**Which biaxial strain in the (001) plane gives BaAg2SnS4 (I222) the minimum direct gap we want**

The question here is at which biaxial strain in the (001) plane the minimum direct gap of BaAg2SnS4 (I222) reaches 2.782 eV, within 0.004 eV. We answer it with PBE0@PBE calculations in GPAW 26.7.0. The structures used here come from an earlier relaxation with r2SCAN. The available settings are -0.5, 0, +0.5 and +1 %, and no others can be run.

Our first run is at 0 %, with a result of 2.753 eV. The value is too low, but one run does not show the direction. We try +1 % next and get 2.815 eV. Drawing a straight line through the last two results puts the target near +0.47 %. We run the closest setting, +0.5 %, and get 2.783 eV. With that, the result is inside the tolerance and no further runs are needed.